We looked for a crystal with a minimum direct gap of 3.792 eV, within 0.200 eV, among 12 crystals of two elements. Each candidate was calculated in turn with WC in ABINIT. The atomic positions and cells had been relaxed with PBEsol before the present calculations were made.

The values of the mean atomic mass, known in advance for each candidate, are collected below.

```
candidate    structure  mean atomic mass (u)
GeO2            rutile                 34.88
SiC           wurtzite                 20.05
SiC                R3m                 20.05
Y2O3              R-3c                 45.16
Ta2O5             Pmm2                 63.13
Al4C3             R-3m                 20.57
CO2             P3_221                 14.67
SiC        zinc blende                 20.05
GaP           wurtzite                 50.35
SiO2                P1                 20.03
BaTe         rock salt                132.47
SiO2          fluorite                 20.03
```

Earlier results for crystals of two elements had shown that those with a higher mean atomic mass mostly had a smaller minimum direct gap, and this guided the choice.

For Al4C3, the first candidate, the minimum direct gap was 1.949 eV.

The value lay below the target. The next candidate therefore had a lower mean atomic mass: CO2, with 14.67 u, which gave 6.347 eV.

The result exceeded the target, and a candidate with a higher mean atomic mass was chosen, SiC (wurtzite) at 20.05 u. This gave 3.891 eV.

After three runs, SiC (wurtzite) was found to meet the target, with 3.891 eV.